We look for the biaxial strain in the (110) plane that brings the density of Zn2SeS (P-4m2) to 4.62 g/cm³ within 0.01 g/cm³, using Stillinger-Weber in LAMMPS. The set of possible settings consists of -1.5, -0.75, 0, +0.75 and +1.5 % and nothing in between.

The first run, at 0 %, gives 4.67 g/cm³. We know that stretching a crystal usually lowers its density. With the current value too high, this points to +0.75 %, which yields 4.64 g/cm³. The last two runs, joined by a straight line, reach the target near +1.25 %. The run at +1.5 %, the nearest setting, returns 4.61 g/cm³. With this run the target 4.62 g/cm³ is met within the tolerance. The search is complete after three runs.